The search covers 12 films with (010) faces, looking for an ionisation energy of 3.869 eV with a tolerance of 0.100 eV. Each candidate is calculated separately with PBEsol in Quantum ESPRESSO.

The table below lists the band gap of every candidate, taken from earlier calculations.

```
candidate        crystal structure             film  band gap (eV)
BaS2(010)                     C2/c            7.0 Å           1.18
Li4SiGeO6(010)                  Cm            9.5 Å           4.15
ScAlInN3(010)                 Imm2            4.5 Å           1.35
SiGeSn(010)                     Cm  8.3 Å, H-capped           1.15
GaIn3As2P2(010)                 Cm           10.4 Å           0.87
Y2Sc3N5(010)                  Immm            4.6 Å           0.45
TaVO5(010)                  P2_1/m            7.4 Å           1.69
ScAlN2(010)                   C2/m            7.6 Å           0.68
Rb2S(010)                     Pnma            5.0 Å           1.29
Al2GaInP4(010)                  Cm            7.9 Å           1.29
Ga4InSb4P(010)                  Cm            4.3 Å           1.08
Pb5Te2Se2S(010)                R3m            4.4 Å           1.39
```

Among films with (010) faces, a larger band gap mostly goes with a higher ionisation energy, according to earlier results. The search uses this trend to pick the next candidate.

The first candidate is ScAlInN3(010), with an ionisation energy of 4.379 eV. A value that is too high calls for a smaller band gap, so Ga4InSb4P(010), whose band gap is 1.08 eV, is calculated next, giving 4.952 eV. Contrary to the rule of thumb, Ga4InSb4P(010) takes the value further from the target, which shows that the band gap alone does not decide it. The search goes on. With the result above the target, the search moves to a smaller band gap and takes Y2Sc3N5(010) (0.45 eV), which gives 3.108 eV. Joining the last two points by a straight line gives about 0.71 eV as the band gap for the target. Among those left, ScAlN2(010) at 0.68 eV is nearest, with a result of 3.867 eV. After four runs, ScAlN2(010) gives 3.867 eV and meets the target.